We searched for the biaxial strain in the (100) plane that brings the volume per atom of ZrTiO4 (P2_1/m) to 11.43 Å³ within 0.03 Å³, using PBE in Quantum ESPRESSO. We can run at -1.5, -0.75, 0, +0.75 and +1.5 % and at no other setting.

A first calculation at 0 % yields 11.18 Å³. With the value too low and given that stretching a crystal usually gives it more volume, the search continues at +0.75 %: 11.31 Å³. A linear estimate from the last two runs puts the target at about +1.44 %, so we run the closest setting, +1.5 %, and get 11.44 Å³. That is within tolerance, so no further run is needed. The search took three runs.